In this part I wanted to find out which of 10 crystals with the wurtzite structure has a band gap of 0.659 eV, within 0.080 eV. I calculated the band gap for one candidate at a time with PBE in FLEUR. All structures were taken from an earlier relaxation with r2SCAN.

Before calculating anything, I listed the known mean atomic mass of every candidate.

```
candidate  mean atomic mass (u)
SiGe                         50
InP                          73
CuCl                         49
NbN                          53
AlP                          29
CdS                          72
AlAs                         51
AlN                          20
InAs                         95
InS                          73
```

Since earlier results for crystals with the wurtzite structure show that a higher mean atomic mass mostly means a smaller band gap, I used the mean atomic mass to decide where to look next.

I began the search with NbN and obtained 0.000 eV. The value was too low. I therefore picked CuCl, with a lower mean atomic mass of 49 u, and got 0.633 eV. That meets the target of 0.659 eV within the tolerance, so this is the crystal I wanted, found after two runs.